Using MACE 0.3.16 with MACE-MPA-0, we determine the biaxial strain in the (001) plane at which the mean nearest-neighbour distance of CoNiPtW (Pmmm) comes to 2.622 Å, allowing a tolerance of 0.003 Å. Runs are limited to -0.8, 0, +0.8 and +1.6 %, and no intermediate settings are available.

The first run, at 0 %, gives 2.602 Å.

Physically, stretching a crystal usually moves its atoms apart. As the value so far is too low, the next run was made with +1.6 %, which yields 2.644 Å.

From the last two runs, a linear estimate puts the target at roughly +0.76 %. The run at +0.8 %, the nearest available setting, gives 2.623 Å.

The deviation from the target is now within the tolerance. In all, three runs were made.